The question addressed here is which pressure yields a lattice parameter b of 10.1682 Å for Ca2VN3 (C2/c), within 0.0080 Å. It is answered by PBEsol calculations in the unnamed plane-wave code. Only the settings 0, 2, 4 and 6 GPa could be sampled in the runs.

The initial run is performed at 0 GPa and gives 10.3210 Å. Because pressure usually shortens the lattice parameters, and the current value is too high, the search was moved to 2 GPa. There, 10.2650 Å was obtained. The last two runs define a straight line that meets the target near 5.5 GPa. The closest setting that can be used is 6 GPa, which gives 10.1692 Å. Since the deviation from 10.1682 Å is within the tolerance, this setting was accepted and the search was terminated after three runs.